# Finding the strain along [0001] under uniaxial stress at which MgZnSe2 (R3m) reaches a target density

At which strain along [0001] under uniaxial stress does the density of MgZnSe2 (R3m) reach 4.225 g/cm³, within 0.006 g/cm³? Runs with PBEsol in VASP answer this. The available settings are -1.5, 0, +1.5 and +3 %. No other setting can be run.

A first run at +3 % yields 4.184 g/cm³. It is known that stretching a crystal usually lowers its density. Because the current value is too low, the next run used 0 % and obtained 4.242 g/cm³. Drawing a straight line through the last two results puts the target near +0.9 %. The run at +1.5 %, the nearest setting, gives 4.213 g/cm³. No available setting meets the tolerance. The target of 4.225 g/cm³ falls between the results of the adjacent settings 0 % and +1.5 %, with +1.5 % the closer at 4.213 g/cm³. By linear interpolation the target would be reached at about +0.9 %.